For IrO2 (rutile), the goal is a density of 11.351 g/cm³ within 0.030 g/cm³, and the biaxial strain in the (110) plane that gives it is sought through PBEsol calculations in VASP 6.6.1. Runs are possible at -2, -1, 0, +1 and +2 % only, so the answer has to be one of these settings.

At 0 %, the first run yields 11.698 g/cm³.

So far the result is too high, and because stretching a crystal usually lowers its density, the search moves to +2 %. There the calculation gives 11.358 g/cm³. This is within the tolerance, and the search ends after two runs.